The aim is to find the biaxial strain in the (10-10) plane at which the maximum zone-centre phonon frequency without LO shift of Si3Ge (P3m1) reaches 475.0 cm⁻¹, within 1.0 cm⁻¹. Calculations with PET-OMat-S in UPET 0.3.1 answer this. Runs were possible only at the settings -2, -1, 0, +1 and +2 %.

We begin at +2 %. The result is 472.3 cm⁻¹. Since the first setting lies at one end of the range, a result that is too low leaves only one side open. The search moves to +1 %. This run gives 477.2 cm⁻¹. No setting meets the target of 475.0 cm⁻¹. The neighbouring settings +1 % and +2 % give results on either side of it, but neither lies within the tolerance. The closer of the two is +1 %, with 477.2 cm⁻¹. A straight line between the two results reaches the target at about +1.4 %.